### Finding the share of Si replaced by Ge that gives Si (I4/mmm) the wanted longitudinal speed of sound

Using r2SCAN in GPAW, we look for the share of Si replaced by Ge at which the longitudinal speed of sound of Si (I4/mmm) equals 5.79 km/s to within 0.20 km/s. Keep in mind that calculations are available only at 0, 37.5, 62.5 and 87.5 %, so the answer has to be one of these settings.

Starting at 87.5 %, we find 5.13 km/s. A value that is too low at an extreme setting leaves only one direction open. Accordingly, 62.5 % was examined next, and it gave 5.80 km/s. The target is met within the tolerance, and the search is complete.